At which biaxial strain in the (001) plane does the volume per atom of Ni3PtSi2Ge2 (P4mm) come to 12.940 Å³? The tolerance is 0.020 Å³. To answer this, I ran PBE calculations in VASP. The calculations can only be done at -3, -2, -1 and 0 %.

A first run is made at 0 %. It gives 13.399 Å³.

So far the result is too high. Since stretching a crystal usually gives it more volume, the next setting should be −1 %. The run with −1 % gives 13.238 Å³.

A linear estimate from the last two runs puts the target near −2.9 %. The closest setting I can use is −3 %. The result there is 12.929 Å³.

The result of 12.929 Å³ is within the tolerance. So the target is reached at −3 %. The search needed three runs.